This part of the report searches 14 crystals of space group Cm that contain sulfur for one with a bulk modulus of 48 GPa, within 2 GPa, and the bulk modulus of each candidate is calculated in turn with MACE-MPA-0+D3(BJ) in MACE. The formation energy of each candidate is already known from earlier calculations and is listed in the table below.

\begin{tabular}{lr}
\hline
candidate & formation energy (eV/atom) \\
\hline
Bi5SbTe4S5 & -0.34 \\
La4C4S3O & -1.33 \\
Al6Se5S & -0.70 \\
W2TeSe2S & -0.53 \\
Ga8Se7S & -0.62 \\
BeSnS2 & -0.61 \\
Mg2Cd6TeSe4S3 & -0.75 \\
Li4Nb4SO7 & -2.28 \\
GaIn3S4 & -0.62 \\
Zr2SeS3 & -1.57 \\
Al8Se7S & -0.69 \\
NbReWS6 & -0.90 \\
In8Se7S & -0.51 \\
W3Se5S & -0.65 \\
\hline
\end{tabular}

Previous results for crystals of space group Cm that contain sulfur reveal a tendency for a higher formation energy to accompany a lower bulk modulus, and the candidates were chosen with this in mind.

Starting with Ga8Se7S, the bulk modulus comes out as 36 GPa. This is too low, so the next candidate should have a lower formation energy: NbReWS6, with a formation energy of -0.90 eV/atom, which gives 58 GPa. The last two results give a straight line that reaches the target at a formation energy of roughly -0.77 eV/atom, and Mg2Cd6TeSe4S3, whose formation energy of -0.75 eV/atom is nearest among those left, gives 47 GPa. This meets the target of 48 GPa within the tolerance, so the search ends with this crystal after three runs.